Finding a crystal with a given Young's modulus among crystals of space group R3m

We want a crystal among 10 crystals of space group R3m whose Young's modulus is 80 GPa to within 4 GPa. Each candidate is calculated separately with MACE-MPA-0 in MACE.

The table lists the mean nearest-neighbour distance of each candidate, taken from earlier calculations.

```
candidate     mean nearest-neighbour distance (Å)
AlIn3SbN3                                  2.1211
HfMoCN                                     2.2113
Co2Ni2PtSi10                               2.3279
Al2PN                                      2.0302
Ga3InSb4                                   2.7054
Al2B2Sb2AsP                                2.2077
CdSnTeSe                                   2.9882
Al2Ga3Sb3As2                               2.5706
EuTlSeS                                    2.9926
YAsO3                                      1.9037
```

Earlier calculations on crystals of space group R3m show mean nearest-neighbour distances and Young's moduli mostly moving in opposite directions: a larger mean nearest-neighbour distance tends to come with a lower Young's modulus. The search relies on this.

Al2PN is calculated first and gives 138 GPa.

This is too high, so the next candidate has a larger mean nearest-neighbour distance: Co2Ni2PtSi10, at 2.3279 Å. It gives 132 GPa.

The result lies above the target. A crystal with a larger mean nearest-neighbour distance comes next, Al2Ga3Sb3As2 (2.5706 Å), and gives 68 GPa.

The search is complete without a hit. Its guiding rule, applied to the results, places the mean nearest-neighbour distance of the wanted crystal between 2.3279 Å and 2.5706 Å. All untried candidates fall outside this window. The closest value, 68 GPa, was found for Al2Ga3Sb3As2.